# Which biaxial strain in the (001) plane gives ZnS (zinc blende) the wanted volume per atom

This entry searches for the biaxial strain in the (001) plane at which ZnS (zinc blende) has a volume per atom of 19.478 Å³, within 0.030 Å³. All runs use PBEsol in VASP. Runs are available only at -1.2, 0, +1.2 and +2.4 %.

First run: 0 %, giving 19.235 Å³. Current value: too low. It is known that stretching a crystal usually gives it more volume. That points to +1.2 %, which gives 19.411 Å³. Still short of the target, in the right direction. The next run is at +2.4 %, giving 19.570 Å³. Settings +1.2 % and +2.4 % bracket the target of 19.478 Å³. Both miss the tolerance. +1.2 % comes closest, with 19.411 Å³. The target would be reached at about +1.7 % on a straight line between them.

For reference, the table repeats all runs in the order they were carried out.

```
strain (%)  volume per atom (Å³)
0                         19.235
1.2                       19.411
2.4                       19.570
```